**Crystals of space group P4/nmm that contain oxygen: picking a crystal with the desired density of states near the Fermi level**

The target is a density of states near the Fermi level of 1.38 states/eV per atom, with a tolerance of 0.04 states/eV per atom, among 10 crystals of space group P4/nmm that contain oxygen. Each candidate is calculated separately with PBE in FLEUR MaX-R8.1. All geometries come from an earlier relaxation with PBEsol. The table below gives the known mean atomic mass of each candidate.

| candidate | mean atomic mass (u) |
|---|---|
| CeMnSbO | 83 |
| ZrSiO | 45 |
| MoSO | 48 |
| LaCrAsO | 70 |
| SnSO | 56 |
| VCuTeO | 65 |
| CeZnSbO | 86 |
| LaCoAsO | 72 |
| PtSO | 81 |
| LaFeAsO | 71 |

In earlier results for crystals of space group P4/nmm that contain oxygen, the mean atomic mass and the density of states near the Fermi level mostly rise together. A higher mean atomic mass therefore points to a higher density of states near the Fermi level, and that guides the choice. For MoSO, the first candidate, the result is 0.55 states/eV per atom. The last result lies below the target. Going to a higher mean atomic mass, the choice is PtSO with 81 u, giving 0.52 states/eV per atom. The value for PtSO went away from the target despite its mean atomic mass, so that property alone does not settle it. The search goes on from here. Since the value falls short, a candidate with a higher mean atomic mass comes next. That is CeZnSbO (86 u), which gives 1.37 states/eV per atom. That matches the target within the tolerance, so the search stops with this crystal.